This report tracks a search among 14 crystals that contain beryllium for a minimum direct gap of 2.6 eV within 0.2 eV, using PBEsol in VASP, one candidate per run. For each candidate, the formation energy from earlier calculations is listed below.

\begin{tabular}{lr}
\hline
candidate & formation energy (eV/atom) \\
\hline
Zn3BeS4 (P-43m) & -0.87 \\
Be3CdTe4 (Cm) & -0.29 \\
Be2Cd3Se4S (I-4m2) & -0.61 \\
Be3HgSe2S2 (R3m) & -0.65 \\
BeCdNCl (P3m1) & -0.32 \\
BeS (rock salt) & -0.61 \\
Mg3Be2Se4S (I-4m2) & -1.02 \\
ZnBePbSe3 (P3m1) & -0.48 \\
BeS (zinc blende) & -1.10 \\
HfBeAg2S4 (I-42m) & -0.75 \\
BeMoO4 (I-4) & -2.29 \\
Be3HgSeS3 (P3m1) & -0.69 \\
BeCd4Te5 (R3m) & -0.32 \\
BeAl2SiAs4 (I-42m) & -0.29 \\
\hline
\end{tabular}

In earlier results for crystals that contain beryllium, the minimum direct gap is mostly smaller where the formation energy is higher. This is used to pick candidates.

We start with HfBeAg2S4. Its minimum direct gap comes out as 1.8 eV.

Below target. The next candidate, Mg3Be2Se4S, has a lower formation energy of -1.02 eV/atom and gives 2.6 eV.

The calculation for Mg3Be2Se4S gives 2.6 eV, meeting the target. The search ends after two runs.